Selecting from crystals that contain phosphorus by Debye temperature

The target is a Debye temperature of 344.61 K, within 10.00 K. The candidates are 11 crystals that contain phosphorus. Each is calculated in turn with LDA in SIESTA. Earlier calculations give the volume per atom of each candidate. The table lists these values.

| candidate | structure | volume per atom (Å³) |
|---|---|---|
| Al3As2P | I-4m2 | 21.718 |
| Ba2TaPO6 | P4/mmm | 13.062 |
| Na2SbPN4 | I-4 | 12.710 |
| GaBP2 | P-4m2 | 15.344 |
| MgZnPI | P3m1 | 26.447 |
| ZrCoP | half-Heusler | 14.712 |
| In2AsP | R3m | 26.438 |
| In2AsP | P-4m2 | 26.452 |
| Al4As3P | P-43m | 21.917 |
| GaInP2 | P-4m2 | 22.439 |
| In3AuP2Te2 | P-4m2 | 28.445 |

We limit the rule to crystals that contain phosphorus. For these, earlier results show that a larger volume per atom mostly means a lower Debye temperature. The next candidate is chosen accordingly.

The search begins with ZrCoP. It gives 506.48 K.

The value is too high. We choose Al3As2P, whose volume per atom is larger, at 21.718 Å³. It returns 428.18 K.

The result lies above the target. So we move to a larger volume per atom. In2AsP (R3m), with 26.438 Å³, gives 268.58 K.

A straight line through the last two results puts the target at a volume per atom of about 24.189 Å³. Among those left, GaInP2 comes nearest, at 22.439 Å³. It gives 357.31 K.

Final step: no candidate qualifies. The results so far call for a volume per atom between 22.439 Å³ and 26.438 Å³. The search rule points to the same range. None of the candidates not yet tried lies there. Of all four runs, the closest result was 357.31 K, for GaInP2.